# Determination of the pressure at which ZnCo3NiCu3 (P-6m2) attains a prescribed density

Runs at different values of the pressure were performed with PBEsol in VASP in order to bring the density of ZnCo3NiCu3 (P-6m2) to 9.58 g/cm³, within 0.02 g/cm³. Runs can be carried out at 0, 2, 4, 6 and 8 GPa and at no other settings.

The initial run is performed at 4 GPa and gives 9.43 g/cm³. Because pressure raises the density, and the current value is too low, the search was moved to 6 GPa. There, 9.52 g/cm³ was obtained. A straight line through the last two results reaches the target at about 7.3 GPa. The nearest available setting, 8 GPa, gives 9.61 g/cm³. The results for 6 GPa and 8 GPa, two adjacent settings, lie on either side of 9.58 g/cm³, and both lie outside the tolerance. 8 GPa gives the closest value, 9.61 g/cm³. A linear estimate between the two results places the target at about 7.3 GPa.